### Which of the crystals that contain chlorine has the density I want?

Among 14 crystals that contain chlorine I want to find one with a density of 2.269 g/cm³, within 0.090 g/cm³. The density is computed with r2SCAN+D3(BJ)-ATM in the unnamed plane-wave code for one candidate after another. What I have to start with is the mean atomic mass of each candidate, listed below.

| candidate | structure | mean atomic mass (u) |
|---|---|---|
| TiCl2F2 | Cmmm | 31 |
| KClO3 | R3m | 25 |
| MgCdCl4 | C2/m | 46 |
| LaCl3 | P6_3/m | 61 |
| Nb2Br3Cl5 | P1 | 60 |
| H5SeC9ClO | P-1 | 14 |
| ZnCl2 | R-3m | 45 |
| Li2ClF | P4/mmm | 17 |
| Cd2Bi2BrClO4 | Pm | 82 |
| Ti4BrN4Cl3 | Fmm2 | 36 |
| As2SeSBrCl | Pm | 63 |
| Ti3Br2Cl4F6 | C2/m | 37 |
| K2BrClO6 | R3m | 29 |
| LiCl | rock salt | 21 |

I rely on a pattern seen earlier for crystals that contain chlorine: those with a higher mean atomic mass mostly show a higher density.

My first choice is Nb2Br3Cl5, with a result of 3.767 g/cm³.

Too high, then. I move to Ti4BrN4Cl3, whose mean atomic mass is lower at 36 u, and get 3.485 g/cm³.

That is too high, so I turn to a crystal with a lower mean atomic mass: H5SeC9ClO, at 14 u. It gives 2.079 g/cm³.

Drawing a straight line through the two latest points, I expect the target at a mean atomic mass of about 17 u. I take Li2ClF, at 17 u, the nearest one left, and obtain 2.249 g/cm³.

That is within the tolerance, so this is the crystal I was looking for.